The question: at which thickness of a film with (100) faces does the mean nearest-neighbour distance of Li2InSbSe4 (I-4m2) reach 2.657 Å, within 0.003 Å? Calculations with PET-MAD-S 1.6 in UPET answer it. Only the settings 5.6, 8.4, 11.1 and 13.9 Å are open to us.

The search starts at 13.9 Å, which gives 2.694 Å. The search starts at the edge of the range of settings. That first value is already too high. So every remaining candidate lies on one side. Next comes 8.4 Å. The result is 2.636 Å. One result at 8.4 Å and one at 13.9 Å enclose the target. The next setting, 11.1 Å, lies in between. It yields 2.658 Å. The result is close enough to 2.657 Å. The search is complete after three runs.